## On locating a prescribed longitudinal speed of sound among crystals that contain titanium

The aim is to identify, among 9 crystals that contain titanium, one with a longitudinal speed of sound of 6.06 km/s within 0.10 km/s. The candidates are calculated one after the other with SevenNet-0 in SevenNet 0.13.0. For all candidates the mean atomic mass is known in advance. The values are given in the following table.

| candidate | mean atomic mass (u) |
|---|---|
| TiCrN2 (P4/mmm) | 32 |
| Ti2SiGeO8 (C2/m) | 27 |
| La2Ti3PdO10 (I-4m2) | 43 |
| TiNi2MoSi2 (Pmc2_1) | 53 |
| Ti6GaBSb (P-6) | 54 |
| ZrHf2TiN4 (R3m) | 69 |
| ZrHfTiNbSi4 (Pm) | 65 |
| Ti2TaPd3SiGe2 (Pm) | 85 |
| Hf2TiVO8 (Cm) | 49 |

In earlier results for crystals that contain titanium, the longitudinal speed of sound mostly falls as the mean atomic mass rises, a higher mean atomic mass going with a lower longitudinal speed of sound. This trend guides the selection.

1. As the first candidate, Ti2TaPd3SiGe2 is taken. Its longitudinal speed of sound comes out as 4.57 km/s.
2. This result is too low, so a crystal with a lower mean atomic mass is taken next: ZrHfTiNbSi4, with a mean atomic mass of 65 u. It gives 5.92 km/s.
3. A crystal with a lower mean atomic mass is needed because the last value is too low. The choice falls on Ti6GaBSb (mean atomic mass 54 u), which gives 5.85 km/s.
4. The result for Ti6GaBSb moved away from the target, contrary to the rule of thumb, so the mean atomic mass evidently does not account for everything. The search is continued. To raise the result, a crystal with a lower mean atomic mass is required, and Hf2TiVO8, with 49 u, is selected. It gives 6.02 km/s.

With this, the crystal that was sought has been found.